## Finding a crystal with a set mean nearest-neighbour distance among crystals that contain sodium

Which of 11 crystals that contain sodium reaches a mean nearest-neighbour distance of 2.2442 Å, within 0.0300 Å? We answer this with PBEsol in VASP, calculating one candidate at a time.

The following table gives the known mean atomic mass for all candidates.

| candidate | mean atomic mass (u) |
|---|---|
| NaAlCd2Te4 (I-42m) | 98.15 |
| NaScSn2O6 (P4/mmm) | 40.14 |
| Na3CaYSe4 (P-43m) | 57.09 |
| NaScZr2O6 (I-42m) | 34.64 |
| Na3SbO4 (P2/c) | 31.84 |
| NaLaSO (P4/nmm) | 52.49 |
| BaNaZrBiO6 (F-43m) | 55.65 |
| NaLaZn3CdP4 (Pm) | 59.43 |
| NaHgAs3O6 (R3) | 49.49 |
| Na2SnPbO4 (P-6m2) | 54.49 |
| NaLi3VInO6 (P1) | 25.46 |

This trend holds for crystals that contain sodium in earlier results: as the mean atomic mass gets higher, the mean nearest-neighbour distance mostly gets larger. It guides which candidate comes next.

The first candidate is NaScZr2O6, with a mean nearest-neighbour distance of 2.1459 Å. Too low, so we choose NaScSn2O6, whose mean atomic mass is higher at 40.14 u. Its result is 2.1467 Å. That is too low, so the next candidate has a higher mean atomic mass: NaHgAs3O6, at 49.49 u. It gives 1.8493 Å. Against the rule of thumb, NaHgAs3O6 lands further from the target. The mean atomic mass alone does not decide the outcome. To raise the value, the next candidate is NaLaZn3CdP4, with a higher mean atomic mass of 59.43 u. It gives 2.5232 Å. The last two results, joined by a straight line, point to a mean atomic mass of about 55.31 u. Of the candidates left, BaNaZrBiO6 lies closest with 55.65 u. It gives 2.2437 Å. With this result inside the tolerance, the search is complete.